For Cs2Ni3Se4 (Fmmm), the task is to find the share of Ni replaced by Pd at which the mean nearest-neighbour distance comes to 2.78 Å, give or take 0.01 Å. The runs were done with PBE in VASP. One thing to be aware of is that the setting cannot be varied freely. Runs are possible at 0, 33.3, 66.7 and 100 % and at no other values.

At 66.7 %, the starting point, the result is 2.70 Å.

Too low so far. To see which way the value moves, a second run was made at 100 %, with the result 2.78 Å.

That is close enough to 2.78 Å, so no further runs were needed.